Target transverse strain of Li3In (Fm-3m): scan over strain along [110] under uniaxial stress

We searched for the strain along [110] under uniaxial stress that brought the transverse strain of Li3In (Fm-3m) to 1.156 %, within 0.090 %, using PBE calculations in VASP. Runs could be carried out only at -3, -1.5, +1.5 and +3 %.

The first run, at −1.5 %, gave 0.480 %. The next setting followed from physics: a crystal that is stretched in one direction usually shrinks across it. As the value was too low, we ran −3 %, which gave 1.096 %. With this result inside the tolerance, the search was complete after two runs.